# Finding the biaxial strain in the (001) plane that gives Si3N4 (Fd-3m) a target volume per atom

This page tracks a search for the biaxial strain in the (001) plane that brings the volume per atom of Si3N4 (Fd-3m) to 8.49 Å³ within 0.01 Å³, with each run done in VASP at the PBE level. Because runs can only be done at -1, -0.5, 0, +0.5 and +1 %, the question has to be settled at one of these settings.

Starting from 0 %, the result is 8.43 Å³.

Our current value is too low. Physics points the way here: stretching a crystal usually gives it more volume. Following that, we moved to +0.5 % and obtained 8.49 Å³. This meets the tolerance, and the search is finished.